Using UPET 0.3.1 with PET-OMAD-S, we search for the pressure that brings the lattice parameter a of HfO2 (Pnma) to 5.4929 Å within 0.0010 Å. The accessible settings are restricted to 0, 1.5, 3 and 4.5 GPa.

The search begins at 0 GPa, with a result of 5.5088 Å. The value obtained so far is too high. It is known that pressure usually shortens the lattice parameters, so the search moves to 1.5 GPa and obtains 5.5009 Å. Drawing a straight line through the last two results points to about 3.0 GPa. The run at 3 GPa, closest to this, gives 5.4931 Å. This value falls inside the tolerance, which concludes the search.

All runs described above are listed below in the order performed.

| pressure (GPa) | a (Å) |
|---|---|
| 0 | 5.5088 |
| 1.5 | 5.5009 |
| 3 | 5.4931 |